Goal: find which of 11 crystals that contain lead has a Debye temperature of 158.0 K, within 8.0 K. We calculate the Debye temperature one candidate at a time with PET-MAD-S 1.6 in UPET. Below, the table gives each candidate with its mean nearest-neighbour distance from earlier calculations.

```
candidate	mean nearest-neighbour distance (Å)
TaSi2Ge2PbC2 (P2)	2.1444
Si3Ge5Pb2 (I-4m2)	2.4928
Si4GePbN8 (Pm)	1.7766
Ge2SnPb (Pm)	2.6226
Ag4PbP10 (R3m)	2.3029
GeSn5Pb4 (Imm2)	2.8338
Pb4TeSeS2 (P2/m)	3.0389
Cs4Pb4I9Br3 (Pm)	3.2912
Pb6Te3Se2S (Cm)	3.1081
SnPb3F8 (Pm-3m)	2.5345
Hg3PbS4 (P-43m)	2.6133
```

Within crystals that contain lead, earlier results show that a larger mean nearest-neighbour distance mostly means a lower Debye temperature. The search relies on this rule for these crystals only. First candidate: Ag4PbP10. Its Debye temperature comes out at 270.8 K. Since the value is too high, we try Ge2SnPb, which has a larger mean nearest-neighbour distance (2.6226 Å). Result: 196.9 K. A straight line through the last two results puts the target at a mean nearest-neighbour distance of about 2.7909 Å. Of the candidates left, GeSn5Pb4 comes nearest (2.8338 Å) and gives 155.7 K. The calculation for GeSn5Pb4 returns 155.7 K, which meets the target after three runs.